The task is to find, among 16 crystals that contain beryllium, a crystal with a formation energy of -0.5708 eV/atom, to within 0.0300 eV/atom. Each candidate is calculated separately with r2SCAN in VASP. The table below lists the mean nearest-neighbour distance of each candidate from earlier calculations.

```json
[
  {"candidate": "ZnBeSe2 (I-42d)", "mean nearest-neighbour distance (Å)": 2.298},
  {"candidate": "BeAg2SiS4 (C2)", "mean nearest-neighbour distance (Å)": 2.174},
  {"candidate": "Zn2BeHg3Te6 (Cm)", "mean nearest-neighbour distance (Å)": 2.638},
  {"candidate": "BeCd3SeS3 (R3m)", "mean nearest-neighbour distance (Å)": 2.313},
  {"candidate": "RbNaBeF4 (P6_3)", "mean nearest-neighbour distance (Å)": 1.828},
  {"candidate": "ZnBeTeS (R3m)", "mean nearest-neighbour distance (Å)": 2.344},
  {"candidate": "Ti3Be2Ga (P-3m1)", "mean nearest-neighbour distance (Å)": 2.569},
  {"candidate": "ZnBeCdHgS4 (Cm)", "mean nearest-neighbour distance (Å)": 2.303},
  {"candidate": "BeTe (wurtzite)", "mean nearest-neighbour distance (Å)": 2.449},
  {"candidate": "Be2SiGeAs2P2 (P1)", "mean nearest-neighbour distance (Å)": 2.224},
  {"candidate": "BeInAs (P6_3/mmc)", "mean nearest-neighbour distance (Å)": 2.570},
  {"candidate": "ZnBeHgTe3 (Cm)", "mean nearest-neighbour distance (Å)": 2.552},
  {"candidate": "MgBeHg2Te4 (P3m1)", "mean nearest-neighbour distance (Å)": 2.687},
  {"candidate": "BeGeN2 (I-42d)", "mean nearest-neighbour distance (Å)": 1.796},
  {"candidate": "BePbTeC (I2_12_12_1)", "mean nearest-neighbour distance (Å)": 2.131},
  {"candidate": "NaBeSb (P6_3/mmc)", "mean nearest-neighbour distance (Å)": 2.713}
]
```

Earlier results for crystals that contain beryllium suggest a rule. Those with a larger mean nearest-neighbour distance mostly show a higher formation energy, and this steers the choice.

The search begins with BeGeN2, which gives -0.7978 eV/atom. We need a higher value and therefore a larger mean nearest-neighbour distance. The next candidate, RbNaBeF4 (1.828 Å), yields -3.2626 eV/atom. RbNaBeF4 went the wrong way relative to the target. The mean nearest-neighbour distance does not tell the whole story, so the search continues. We need a higher value and therefore a larger mean nearest-neighbour distance. The next candidate, NaBeSb (2.713 Å), yields -0.2957 eV/atom. The last two results, joined by a straight line, point to a mean nearest-neighbour distance near 2.631 Å. Running Zn2BeHg3Te6, whose mean nearest-neighbour distance of 2.638 Å is the nearest among those left, gives -0.3134 eV/atom. The result exceeds the target. We pick a crystal with a smaller mean nearest-neighbour distance, ZnBeHgTe3 at 2.552 Å, and obtain -0.3866 eV/atom. Drawing a straight line through the last two results gives a mean nearest-neighbour distance of about 2.336 Å for the target. Next, then, is ZnBeTeS (2.344 Å), with -0.5947 eV/atom. This is the crystal the search was looking for.